Setting the mean nearest-neighbour distance of Ca4CI4 (I4/mmm) through the pressure

This section finds the pressure that gives Ca4CI4 (I4/mmm) a mean nearest-neighbour distance of 2.8566 Å. The tolerance is 0.0040 Å. r2SCAN calculations in VASP are used. Runs are possible only at 0, 1.5, 3 and 4.5 GPa.

At 3 GPa, the first run gives 2.8822 Å. The value so far is too high. Since pressure usually brings the atoms closer together, the next setting is 4.5 GPa. It gives 2.8564 Å. The result meets the target of 2.8566 Å within the tolerance. The search ends after two runs. The exact target of 2.8566 Å lies at about 4.49 GPa, by interpolation between runs.